# Biaxial strain in the (100) plane and the mean nearest-neighbour distance of Al4CoNi3 (Pmmm): locating a target value

Find the biaxial strain in the (100) plane for which the mean nearest-neighbour distance of Al4CoNi3 (Pmmm) equals 2.465 Å, within 0.002 Å. The calculations use r2SCAN and run in VASP. A calculation is possible at -1, 0, +1 and +2 %, but at no other setting.

At 0 %, the first calculation gives 2.460 Å.

We have a value that is too low. It is known that stretching a crystal usually moves its atoms apart. This points to +1 % as the next setting. That run gives 2.468 Å.

The answer is that no available setting works. The target 2.465 Å lies between the results of the neighbours 0 % and +1 %, and both are outside the tolerance. The closest is +1 %, giving 2.468 Å. A straight line through the two results reaches the target near +0.6 %.